Pressure needed for the target volume per atom of ZnPb2Te3 (I4/mmm)

We look for the pressure at which ZnPb2Te3 (I4/mmm) has a volume per atom of 31.8 Å³, within 0.1 Å³. All runs use PBE in VASP 6.6.1. Calculations can be run at 0, 0.5, 1 and 2 GPa and at no other settings.

We start at 0 GPa and obtain 32.2 Å³. The value so far is too high. Since pressure lowers the volume per atom, the next run used 0.5 GPa, which gave 31.7 Å³. The target, 31.8 Å³, is met within tolerance. Search complete.